The task was to find the pressure at which the mean nearest-neighbour distance of Ti (bcc) reached 2.7574 Å, within 0.0020 Å. This was determined with PBEsol calculations in GPAW 26.7.0. Runs were possible only at 0, 1.5, 3 and 6 GPa.

At 0 GPa, the initial run yielded 2.7799 Å. The last result was too high. The next setting, 3 GPa, was chosen on the side indicated by the fact that pressure usually brings the atoms closer together. It gave 2.7567 Å. The target of 2.7574 Å was met at 3 GPa, with 2.7567 Å, after two runs. Interpolation between the runs placed the exact value of 2.7574 Å at about 2.91 GPa.